For La2O3 (P-3m1), the strain along [11-20] under uniaxial stress is varied until the band gap comes to 5.574 eV, within 0.007 eV. The calculations use HSE06@PBE in GPAW 26.7.0. Before these calculations, all structures were relaxed with PBEsol. The choice of setting is restricted to 0, +1, +2 and +3 %.

Starting at +2 % gives 5.618 eV. The value is too high, and a single point gives no direction. A second run at +3 % gives 5.571 eV.

That meets the target of 5.574 eV. Search complete. An interpolation between the runs gives about +2.94 % for exactly 5.574 eV.